Target: a lattice parameter c of 10.163 Å for LiNbO2 (P6_3/mmc), within 0.009 Å. The pressure is varied. Runs use LDA in VASP 6.6.1. Runs are available only at 0, 1.5, 3 and 4.5 GPa.

Run 1 at 0 GPa gives 10.236 Å.

So far the value is too high. The search moves to 1.5 GPa because pressure usually shortens the lattice parameters. Result: 10.188 Å.

The last step went the right way, but not far enough. The next run is at 4.5 GPa, further on. It gives 10.100 Å.

The last two runs, joined by a straight line, point to about 2.4 GPa. The closest available setting is 3 GPa, which gives 10.144 Å.

No setting meets the target. The target of 10.163 Å lies between the results for 1.5 GPa and 3 GPa, but neither is within the tolerance. The closest is 3 GPa, with 10.144 Å. A straight line between the two results reaches 10.163 Å at about 2.4 GPa.